## Screening crystals of space group P3m1 for a target volume per atom

Among 11 crystals of space group P3m1, the search looks for one with a volume per atom of 13.440 Å³, within 0.900 Å³. Each candidate is calculated separately with r2SCAN+rVV10 in VASP. Each candidate's mean atomic mass is available in advance and appears in the table below.

```
candidate    mean atomic mass (u)
Ga2In2SbN3                     67
PtTeS                         118
GeBi2Sb2Te7                   136
TaReSe2S2                      98
Pt3Te2Se2S2                   118
CdPbTeSe                      132
CoNiRuSi6                      43
SiC                            20
ScGeBi3S7                      81
ZrSi2C3                        31
TiPt2Te3Se3                   118
```

The choice of candidate follows a trend from earlier results for crystals of space group P3m1: where the mean atomic mass is higher, the volume per atom is mostly larger as well.

First calculated is SiC. Its volume per atom comes out as 10.976 Å³. The result is too low, so the next candidate has a higher mean atomic mass: ZrSi2C3, with 31 u. It gives 11.420 Å³. A straight line through the last two results puts the target at a mean atomic mass of about 81 u. Of the remaining candidates, ScGeBi3S7 comes nearest, at 81 u, and gives 24.043 Å³. The linear estimate from the last two results is a mean atomic mass of about 39 u. The closest remaining candidate is CoNiRuSi6, with 43 u. It gives 13.358 Å³. That is within the tolerance, which ends the search with this crystal.